### The pressure at which Sr2H2BrCl (P4mm) reaches a target density

At which pressure does Sr2H2BrCl (P4mm) have a density of 5.183 g/cm³, within 0.050 g/cm³? We answer this question with PBEsol calculations in VASP. Only the settings 0, 4, 8, 12 and 16 GPa are open to us for calculations.

The search starts at 0 GPa, where the result is 4.060 g/cm³. The current value is too low, and pressure raises the density. The next setting is therefore 8 GPa. It returns 4.697 g/cm³. Since the last step brings us closer without reaching the target, we go on to 12 GPa, which gives 4.939 g/cm³. A linear estimate from the last two points puts the target at about 16.0 GPa. The closest setting available is 16 GPa, and it yields 5.152 g/cm³. The result falls within the tolerance, so no further run is needed.